### Selecting one of the crystals that contain zinc by its transverse speed of sound

PET-OMAD-S calculations in UPET 0.3.1 are run on 15 crystals that contain zinc, one at a time, until one shows a transverse speed of sound of 1.701 km/s within 0.050 km/s.

Known values of mean atomic mass for all candidates:

```
candidate   structure  mean atomic mass (u)
ZnHgSiS4          I-4                  60.3
ZnCd2S3          P3m1                  64.4
Ti2Zn3Rh3        Fmmm                  75.1
MgZnSe2        P4/mmm                  61.9
MgZn3S4         P-43m                  43.6
Zn3CdSeS3        P3m1                  60.5
RbZn4As3       P4/mmm                  71.5
Zn2GeSnP4         I-4                  55.7
KZnP         P6_3/mmc                  45.2
Zn3Hg2SeS4       Imm2                  80.5
Zn2PdPt          Pmmm                 108.1
ZnCd3Se4           Cm                  89.8
ZnCd2Te3         P3m1                 112.2
Zr4ZnAg          Cmmm                  89.7
K4ZnAsP           R3m                  46.8
```

In earlier results on crystals that contain zinc, the transverse speed of sound was mostly lower for those with a higher mean atomic mass. This trend guides the choice.

MgZn3S4 is calculated first and gives 2.779 km/s. The last result is above the target, so ZnCd3Se4 follows, whose mean atomic mass of 89.8 u is higher. It yields 1.718 km/s. This crystal is the match, and the search concludes.